Which biaxial strain in its plane gives Ge2SeS (single layer) a band gap of 1.82 eV, within 0.02 eV? Calculations with HSEsol in VASP 6.6.1 settle this. We relax the crystal structures with PBEsol before these calculations. The workflow accepts only 0, +1, +2 and +4 % as settings, so the answer has to come from this list.

We start at 0 % and get 1.47 eV. Our first run sits at an extreme setting, and its value comes out too low. Only settings on one side remain, so we try +2 % next, which gives 1.65 eV. Fitting a straight line to the last two runs puts the target near +3.9 %. We take +4 %, the closest setting, which yields 1.83 eV. This meets the target of 1.82 eV within the tolerance, which ends the search after three runs.